### Biaxial strain in the (001) plane needed for a given volume per atom in Al4Co2RhRu (I4/mmm)

Goal: find the biaxial strain in the (001) plane at which the volume per atom of Al4Co2RhRu (I4/mmm) reaches 12.161 Å³, within 0.020 Å³. Calculations with r2SCAN in the unnamed plane-wave code. Only -1.5, -0.75, 0, +0.75 and +1.5 % are open for calculation.

The starting run, at 0 %, yields 12.289 Å³.

As stretching a crystal usually gives it more volume, a value that is too high calls for a step toward -1.5 %. That run gives 12.046 Å³.

Drawing a line through the last two results gives about -0.79 %. At -0.75 % the result is 12.166 Å³.

That meets the target of 12.161 Å³ within tolerance. Search closed after three runs.

The table gives all runs described here, in chronological order.

```
strain (%)  volume per atom (Å³)
0                         12.289
-1.5                      12.046
-0.75                     12.166
```